One candidate at a time, PBEsol+U calculations in VASP give the band gap of 11 crystals that contain magnesium, until one reaches 4.717 eV within 0.100 eV. Each candidate's mean atomic mass is available in advance and appears in the table below.

```
candidate    structure  mean atomic mass (u)
Mg2ZnHgTe3S         Cm                  91.2
MgZnIr4O8        F-43m                  70.5
SrYbMg4Sb4        P2/m                  84.5
MgO          rock salt                  20.2
MgCd         CsCl type                  68.4
MgZnSiGeP4         I-4                  39.3
Mg2ZnCdTe4        P3m1                  92.1
MgZn5S6           P3m1                  45.3
MgCr2Se4        spinel                  63.5
MgCoF4            Cmmm                  26.5
Mg5ZnO6           C2/m                  23.6
```

In crystals that contain magnesium, the band gap is mostly smaller when the mean atomic mass is higher, as earlier results show. The search uses this trend to pick candidates.

1. The first candidate is Mg2ZnHgTe3S, with a band gap of 1.020 eV.
2. The result is too low, so the next candidate has a lower mean atomic mass: Mg5ZnO6, with 23.6 u. It gives 3.970 eV.
3. Since the value is below the target, a crystal with a lower mean atomic mass is chosen next. This is MgO, at 20.2 u, and it gives 4.654 eV.

The value meets the target 4.717 eV within the tolerance, so this crystal is the result of the search.